Choosing the biaxial strain in the (001) plane for NbCoSn (half-Heusler) to reach a set strain normal to the plane

The target is a strain normal to the plane of 0.950 % for NbCoSn (half-Heusler), to within 0.090 %. Runs with r2SCAN in GPAW 26.7.0 at different values of the biaxial strain in the (001) plane are used to locate it. Only the settings -1.5, -0.75, +0.75 and +1.5 % were available for the runs.

Starting at +0.75 %, we obtain -0.440 %. Because a crystal that is stretched in a plane usually gets thinner across it, a result that is too low tells us which side of the range to try next. We therefore choose -1.5 % and obtain 0.952 %. This lies within the tolerance, which completes the search. For reference, interpolation between the runs gives about -1.497 % as the setting for exactly 0.950 %.